Among 8 crystals of space group I4mm that contain oxygen, the aim was to find one with a density of 7.7 g/cm³, within 0.1 g/cm³. Each candidate was calculated separately with PBE in the unnamed code. For all candidates, the mean atomic mass was already available, as shown in the table.

| candidate | mean atomic mass (u) |
|---|---|
| MnO | 35 |
| La2SnO4 | 66 |
| Sn3PbO4 | 78 |
| InBi3O | 152 |
| TaBi2O5 | 85 |
| SnPb3O4 | 101 |
| KTaO3 | 54 |
| GeSn3O4 | 62 |

Since earlier results for crystals of space group I4mm that contain oxygen mostly paired a higher mean atomic mass with a higher density, this was used to decide which candidate to try.

The search began with GeSn3O4. Its density came out as 5.7 g/cm³. The value was too low. The next candidate therefore had a higher mean atomic mass: SnPb3O4, with 101 u, which gave 7.7 g/cm³. This matched the target of 7.7 g/cm³, and the search was stopped.